Al (fcc): choice of share of Al replaced by Cu for a target longitudinal speed of sound

At what share of Al replaced by Cu does the longitudinal speed of sound of Al (fcc) reach 4.84 km/s, within 0.06 km/s? Calculations with PET-OMat-S in UPET answer this. The settings that can be computed are 0, 25, 50, 75 and 100 %.

The first calculation is done at 0 %. It gives 6.41 km/s. The search began at the end of the range. That first value was too high. So the remaining settings all lie on one side. Next comes 25 %, which gives 5.96 km/s. The direction was right, the distance too short. A run at 75 % gives 5.00 km/s. The last change moved the value the right way. Going further, to 100 %, gives 4.85 km/s. The result of 4.85 km/s at 100 % meets the target of 4.84 km/s. In total the search needed four runs.

All runs described above are listed below in the order they were made.

```
share replaced (%)  longitudinal speed of sound (km/s)
0                                                 6.41
25                                                5.96
75                                                5.00
100                                               4.85
```